Here the strain along [1-100] under uniaxial stress is varied until the mean nearest-neighbour distance of Ga2TeSe (P-6m2) lies within 0.0007 Å of 2.5020 Å. Every run uses PBE+D3(BJ) and the unnamed program. It should be borne in mind that the computations are limited to -3, -2, -1 and 0 %.

A first calculation at 0 % yields 2.5115 Å. It is known that stretching a crystal usually moves its atoms apart. With the present result too high, that points us towards -2 %, and the calculation there gives 2.5020 Å. So -2 % is the answer, since it gives 2.5020 Å. This took two runs.